Pressure as a control on the lattice parameter a of MgCdSn2O6 (R3)

We ask at which pressure the lattice parameter a of MgCdSn2O6 (R3) reaches 5.46 Å, within 0.01 Å, and answer with PBE calculations in CP2K 2026.2. Runs are available at 0, 4, 8 and 16 GPa and at no other setting.

We start at 16 GPa and obtain 5.37 Å. It is known that pressure usually shortens the lattice parameters. As the present result is too low, the search continues with 4 GPa and finds 5.46 Å. With this the search reaches 5.46 Å within the tolerance and stops.